**KZnP (P6_3/mmc): biaxial strain in the (0001) plane required for a given volume per atom**

The biaxial strain in the (0001) plane at which the volume per atom of KZnP (P6_3/mmc) equals 24.5 Å³, to within 0.1 Å³, is found by calculations in VASP with PBE. Only the following settings are available for calculation: -1, 0, +1 and +2 %.

The search begins at 0 %, where the value is 25.0 Å³. The current result is too high. It is known that stretching a crystal usually gives it more volume. The search therefore moves to −1 %, which yields 24.6 Å³. The tolerance is met, so no further run is needed.